To find the strain along [0001] under uniaxial stress at which the density of Hf4WC5 (R-3m) comes to 13.36 g/cm³, give or take 0.01 g/cm³, I did a series of PBE runs in CP2K. The only settings available for runs are 0, +0.8, +1.6 and +2.4 %.

The first run, at 0 %, gives 13.42 g/cm³.

The result so far is too high. Since stretching a crystal usually lowers its density, I moved to +0.8 %, which gives 13.36 g/cm³. This meets the target of 13.36 g/cm³ within the tolerance, and I stopped after two runs.